For CdS (wurtzite), the pressure giving a lattice parameter a of 4.0915 Å (within 0.0060 Å) is determined by PET-OMAD-S calculations in UPET 0.3.1. Results can be obtained for 0, 1.5, 3, 4.5 and 6 GPa, but not for intermediate or other settings.

A first run at 6 GPa gives 4.0109 Å.

The current value is too low, and pressure usually shortens the lattice parameters. The search therefore moves to 3 GPa, which yields 4.0628 Å.

Fitting a straight line to the last two runs puts the target near 1.3 GPa. At 1.5 GPa, the nearest available setting, the result is 4.0929 Å.

With the target of 4.0915 Å met within tolerance, no further run is needed. The search took three runs.

All runs described above, in the order performed:

\begin{tabular}{lr}
\hline
pressure (GPa) & a (Å) \\
\hline
6 & 4.0109 \\
3 & 4.0628 \\
1.5 & 4.0929 \\
\hline
\end{tabular}